The question was which of 13 crystals that contain germanium has an elastic constant C13 of 32.2 GPa, within 3.0 GPa. I calculated the elastic constant C13 one candidate at a time with PET-MAD-S 1.6 in UPET.

The table below collects the volume per atom of the candidates from earlier calculations.

| candidate | structure | volume per atom (Å³) |
|---|---|---|
| Al5GeSn2 | P3m1 | 22.38 |
| SiGe5 | P-3m1 | 22.41 |
| BeAg2GeS4 | I-4 | 19.81 |
| La2InAu2Ge | P3m1 | 25.19 |
| Ge3SnPb4 | R3m | 33.72 |
| PtGe4 | P4/nbm | 17.89 |
| HgGeBi2 | P3m1 | 35.93 |
| Li2WGeO6 | P4/m | 10.06 |
| Sc2GeS | R-3m | 19.49 |
| Si2GeSn | P31m | 24.20 |
| Si7Ge2Sn7 | P3m1 | 26.62 |
| PdIrGe | P4/nmm | 15.71 |
| GeSn5N8 | I-4 | 14.36 |

Among crystals that contain germanium, a larger volume per atom has mostly gone with a lower elastic constant C13 in earlier results. That steered which candidate I picked next.

GeSn5N8 came first and gave 90.9 GPa. With the result too high, La2InAu2Ge came next because of its larger volume per atom (25.19 Å³). It gave 58.5 GPa. The last two results, joined by a straight line, point to a volume per atom of about 33.98 Å³. Among those left, Ge3SnPb4 is closest with 33.72 Å³. Its result was 28.0 GPa. With the result too low, Si7Ge2Sn7 came next because of its smaller volume per atom (26.62 Å³). It gave 34.7 GPa. This one fits, and the search ended after four runs.